Here is how I looked for the pressure that brings the volume per atom of ZnCuH3 (cubic perovskite) to 8.4 Å³, within 0.1 Å³. All runs used PBE in GPAW. The setup allows runs at 0, 3, 6 and 12 GPa, but not at any other setting.

The run at 0 GPa came first, with 8.8 Å³. With the current value too high, and given that pressure lowers the volume per atom, the sensible next step was 6 GPa. It produced 8.1 Å³. A straight line through the last two runs reaches the target at about 3.4 GPa. The nearest setting available is 3 GPa, which gave 8.4 Å³. With that, the target of 8.4 Å³ is met within the tolerance, and the search is done.